## Which of the crystals that contain tellurium has the wanted maximum zone-centre phonon frequency without LO shift

Among 10 crystals that contain tellurium, which one has a maximum zone-centre phonon frequency without LO shift of 341.37 cm⁻¹, within 20.00 cm⁻¹? To answer this, we calculate the maximum zone-centre phonon frequency without LO shift with PBE in VASP 6.6.1, one candidate after another. We begin with known results. Earlier calculations provide the mean nearest-neighbour distance of each candidate, as listed below.

```
candidate,structure,mean nearest-neighbour distance (Å)
MoTeO6,P4mm,1.86
MgHg2Te2Se,P3m1,2.75
Cd4Te2SeS,Pm,2.68
LiBTe2,R3m,2.34
Hg4Te3S,P-4m2,2.79
HgCdTe2,P3m1,2.87
Pb2TeSe,P4/mmm,3.20
In3CuTe2S3,P-62m,2.46
MgZn2Te2Se,P3m1,2.63
Zn2Pb2TeSe3,Fmm2,2.65
```

Among crystals that contain tellurium, a larger mean nearest-neighbour distance mostly goes with a lower maximum zone-centre phonon frequency without LO shift. We use this to guide the search. A first calculation, for Hg4Te3S, gives a maximum zone-centre phonon frequency without LO shift of 195.61 cm⁻¹. The result lies below the target. We therefore turn to a crystal with a smaller mean nearest-neighbour distance: Zn2Pb2TeSe3, at 2.65 Å. Its value is 183.89 cm⁻¹. This result for Zn2Pb2TeSe3 runs against the rule of thumb. Other factors besides the mean nearest-neighbour distance play a part. The search proceeds. To raise the result, we look for a crystal with a smaller mean nearest-neighbour distance. In3CuTe2S3, at 2.46 Å, gives 344.86 cm⁻¹. This crystal meets the requirement, and the search ends.